### Crystals that contain oxygen with a prescribed effective electron mass

Calculations with HSE06 in the unnamed code, done one candidate at a time, are used to find which of 15 crystals that contain oxygen has an effective electron mass of 0.16 mₑ within 0.04 mₑ.

From earlier calculations, the band gap of every candidate is already known:

```
candidate         structure  band gap (eV)
BaTi2PbO6              Pmm2           3.31
Bi2SeO2              I4/mmm           1.13
BaCaTi2O6              Pmm2           3.77
KTaO3      cubic perovskite           3.59
Cu2O                  Pn-3m           1.96
ZnO                  P6_3mc           2.40
HfO2                 Pca2_1           6.08
BaSnO3     cubic perovskite           2.61
Na2BiSbO4                C2           2.21
HfO2               P4_2/nmc           6.34
ZnCd2O3              Cmc2_1           1.42
Ba3ZnP2O             P4/mmm           1.21
SnO2                 rutile           2.93
SrTiO3                  R3m           3.56
BaTiO3                  R3m           4.11
```

For crystals that contain oxygen, earlier results show that the effective electron mass is mostly larger where the band gap is larger. This rule guides which candidate comes next.

1. A first calculation, for KTaO3, yields 0.41 mₑ.
2. With the result too high, BaSnO3 is chosen for its smaller band gap of 2.61 eV. It returns 0.21 mₑ.
3. Joining the two latest results by a straight line points to a band gap of roughly 2.36 eV. ZnO, with 2.40 eV, is nearest among those left and yields 0.24 mₑ.
4. Contrary to the rule of thumb, ZnO lands further from the target. Other factors besides band gap play a part. Since the result exceeds the target, Cu2O follows, its band gap being smaller at 1.96 eV. The result is 0.84 mₑ.
5. The rule of thumb fails for Cu2O, whose result moved away from the target. The search continues with this in mind, as band gap is not all that matters. Since the result exceeds the target, Bi2SeO2 follows, its band gap being smaller at 1.13 eV. The result is 0.19 mₑ.

With this result, the crystal sought has been found, and the search stops after five runs.